Tuning Nb2Cr2CN (P4mm) to a chosen density by varying the strain along [100] under uniaxial stress

This search asks which strain along [100] under uniaxial stress gives Nb2Cr2CN (P4mm) a density of 7.89 g/cm³, within 0.01 g/cm³. The calculations are done with PET-OMAD-S in UPET 0.3.1. Runs can be done at -3, -1.5, 0, +1.5 and +3 %, but not at any setting in between or beyond.

We start at 0 % and get 7.85 g/cm³. The value we have is too low, and we know that stretching a crystal usually lowers its density. That points us to −1.5 %. This run gives 7.89 g/cm³. This lies within the tolerance, and we stop here after two runs.